# Screening of crystals of space group R3m that contain tellurium for a given formation energy

Calculations with vdW-DF-cx in SIESTA 5.4.2 are made for one candidate at a time to find which of 9 crystals of space group R3m that contain tellurium has a formation energy of -0.236 eV/atom to within 0.030 eV/atom. Candidates and their known mean atomic masses:

```
candidate    mean atomic mass (u)
Sc3SbTe6                      102
Mg2Zn3Te4Se                    83
Bi3SbTe6                      151
In3SbTe6                      123
MgBe3Te2S2                     46
Mg2Hg3Te4Se                   124
Sc2SnTe4                      103
Mg2Cd3Te4Se                    98
InTe                          121
```

For crystals of space group R3m that contain tellurium, earlier results link a higher mean atomic mass to a mostly higher formation energy. The next candidate is chosen on that basis. The search begins with Mg2Cd3Te4Se, for which the result is -0.546 eV/atom. Since the result is below target, Mg2Hg3Te4Se is chosen for its higher mean atomic mass of 124 u. It gives -0.441 eV/atom. Too low. Moving to a higher mean atomic mass, Bi3SbTe6 (151 u) is calculated and yields -0.215 eV/atom. This crystal meets the target, and no further candidates need to be checked.